## Strain along [11-20] under uniaxial stress required for a target minimum direct gap in AlN (NiAs type)

AlN (NiAs type): the strain along [11-20] under uniaxial stress is sought at which the minimum direct gap equals 5.060 eV within 0.009 eV. Runs use PBEsol in Quantum ESPRESSO 7.5. The available settings are limited to -0.75, 0, +0.75 and +1.5 %.

Run 1 at 0 % yields 5.027 eV. The value is too low, and one run does not show the direction. A second run at -0.75 % gives 5.054 eV. The target was 5.060 eV. This result is within tolerance, and the search stops here.